Finding a crystal with a set transverse speed of sound among crystals of space group Cm

This part of the report searches 12 crystals of space group Cm for one with a transverse speed of sound of 3.9 km/s, within 0.1 km/s, and the transverse speed of sound of each candidate is calculated in turn with PET-OMAD-S in UPET. The following table summarises the mean nearest-neighbour distance of each candidate as known from earlier calculations.

| candidate | mean nearest-neighbour distance (Å) |
|---|---|
| Mg2Zn4Te3S3 | 2.44 |
| Zn3CdSe4 | 2.46 |
| Cd2TeS | 2.60 |
| Si3GeSnPb3 | 2.55 |
| Al7InSb7As | 2.61 |
| GaInS3 | 2.40 |
| Sc3AlInN5 | 2.16 |
| Zn3CdO4 | 1.99 |
| MgZnSe2 | 2.47 |
| Zn3CdS4 | 2.34 |
| SiGe4SnC6 | 1.96 |
| Zr2HfN3 | 2.25 |

Among crystals of space group Cm, previous results suggest that when the mean nearest-neighbour distance is larger, the transverse speed of sound is mostly lower, so this relation was used to select candidates.

1. The search begins with SiGe4SnC6, for which the calculation gives 4.7 km/s.
2. Because the last result is too high, Sc3AlInN5 was taken next, as its mean nearest-neighbour distance of 2.16 Å is larger, and the calculation gives 5.0 km/s.
3. Against the rule of thumb, Sc3AlInN5 moved the result further from the target, which shows that the mean nearest-neighbour distance alone does not decide the outcome, and the search goes on. Since the result is too high, I chose a crystal with a larger mean nearest-neighbour distance next, namely Zn3CdS4 (2.34 Å), and it gives 2.5 km/s.
4. A linear estimate from the last two results places the target near a mean nearest-neighbour distance of 2.24 Å. Among the candidates left, Zr2HfN3 is closest at 2.25 Å, and its result is 3.9 km/s.

As this falls within the allowed deviation from 3.9 km/s, this crystal is the one that was sought, and the search stopped here.